We search 10 crystals that contain boron for a minimum direct gap of 5.284 eV, within 0.200 eV, and calculate the minimum direct gap for one candidate at a time with PBE in CP2K 2026.2. From earlier calculations, I already know the volume per atom of every candidate:

| candidate | structure | volume per atom (Å³) |
|---|---|---|
| AlB2N3 | R3 | 7.50 |
| BAs | wurtzite | 14.00 |
| TaBC2 | P6_3mc | 10.53 |
| AlGaBAs3 | P3m1 | 20.51 |
| BN | NiAs type | 5.47 |
| AlIn2BN4 | Pm | 12.19 |
| Ag3BO3 | R-3c | 14.58 |
| AlB2N3 | P3m1 | 7.51 |
| AlBO3 | R-3c | 8.19 |
| Ga3In4BN8 | Pm | 13.18 |

Among crystals that contain boron, a larger volume per atom mostly goes with a smaller minimum direct gap, according to earlier results. This guides which candidate I pick next.

1. Our first calculation treats AlGaBAs3 and gives a minimum direct gap of 0.163 eV.
2. With the result below the target, we turn to a smaller volume per atom. The candidate TaBC2 has a volume per atom of 10.53 Å³ and gives 0.369 eV.
3. To raise the result, we look for a crystal with a smaller volume per atom. BN, at 5.47 Å³, gives 5.098 eV.

This matches 5.284 eV within the tolerance, so the search ends here after three runs.